Among 10 crystals of two elements, one with a density of 8.69 g/cm³ within 0.30 g/cm³ is sought. Candidates are calculated one after another using PBEsol in VASP.

The table below lists the candidates together with their known mean atomic mass.

| candidate | structure | mean atomic mass (u) |
|---|---|---|
| MnS | wurtzite | 43.5 |
| Sn3P4 | P-43m | 68.6 |
| Ta5Nb | P-3m1 | 166.3 |
| KO | P-62m | 27.5 |
| LiAg7 | Fm-3m | 95.3 |
| NaCd3 | Cu3Au type | 90.1 |
| TaCr2 | P6_3/mmc | 95.0 |
| RhTe | wurtzite | 115.3 |
| CoTe2 | Pnnm | 104.7 |
| Fe4Co | I4/m | 56.5 |

The choice of candidates rests on a trend seen in earlier results for crystals of two elements, where a higher mean atomic mass mostly comes with a higher density. Calculated first, CoTe2 has a density of 8.30 g/cm³. A result below the target calls for a crystal with a higher mean atomic mass. The next candidate, RhTe (115.3 u), gives 8.49 g/cm³. This crystal thus meets the target of 8.69 g/cm³ within the tolerance and ends the search after two runs.